Goal: among 13 crystals of three elements, find one whose band gap is 2.92 eV, allowing 0.20 eV either way. We run HSE06@PBE in GPAW for one candidate at a time. The crystal structures had been relaxed with r2SCAN before these calculations. For each candidate the mean atomic mass is already available:

```
candidate,mean atomic mass (u)
Al3InS6 (Cm),38.81
Si3Ge3N8 (C2),29.59
SnClF (P4/nmm),57.72
In2TeS2 (I4_1md),84.27
RbS3Cl (R3m),43.42
BaPbO3 (Imma),78.51
AlGa2N3 (Imm2),34.74
MgZnO2 (R-3m),30.42
SrMoO4 (I4_1/a),41.26
GaInN2 (R3m),53.14
Cs3AuS (P6_3/mmc),125.55
SiGeO4 (P321),27.45
ZnIn2S4 (Aem2),60.47
```

Earlier results for crystals of three elements show that those with a higher mean atomic mass mostly have a smaller band gap. We use that to pick the next candidate.

1. Starting with Cs3AuS, we get 2.67 eV.
2. The result is below the target, so we move to a lower mean atomic mass and try In2TeS2, at 84.27 u. It gives 2.36 eV.
3. The result for In2TeS2 moved away from the target, against the rule of thumb, so the mean atomic mass is not all that counts here. We carry on with the search. Since that falls short, we go for a lower mean atomic mass. BaPbO3, with a mean atomic mass of 78.51 u, gives 0.48 eV.
4. The result for BaPbO3 went the wrong way, so the mean atomic mass alone does not decide it. We continue with the search. Since that falls short, we go for a lower mean atomic mass. AlGa2N3, with a mean atomic mass of 34.74 u, gives 3.80 eV.
5. Drawing a straight line through the last two points, the target should be near a mean atomic mass of 46.34 u. We take RbS3Cl (43.42 u), the nearest one left, and get 2.79 eV.

The result falls inside the tolerance, so this crystal is the one we were after.